### Which pressure gives Ge6TeSe5 (C2/m) the volume per atom we want?

I want the volume per atom of Ge6TeSe5 (C2/m) to come to 23.0 Å³, within 0.1 Å³, and I search for the pressure that achieves this with PET-OMat-S calculations in UPET 0.3.1. You can choose among 0, 0.5, 1 and 2 GPa, since these are the settings at which runs can be done.

I start at 0 GPa and get 24.2 Å³. With the value too high, I look at what we know: pressure lowers the volume per atom. This points me to 1 GPa, and that run gives 23.5 Å³. Drawing a straight line through the last two results, I expect the target near 1.71 GPa. I run the closest available setting, 2 GPa, and get 23.0 Å³. The result lies within the tolerance, so I am done after three runs.